Runs with PBE in VASP are used to find the biaxial strain in the (11-20) plane at which the mean nearest-neighbour distance of Tl9Sb2AsS9 (P3m1) equals 2.6759 Å within 0.0005 Å. Calculations are available only at the following settings: 0, +1, +2 and +3 %.

Starting at +3 %, the run gives 2.6729 Å. The opening run took the outermost setting and fell short of the target. This leaves a single direction open. Moving to +2 % gives 2.6759 Å. The result is close enough to the target of 2.6759 Å, and the search stops here.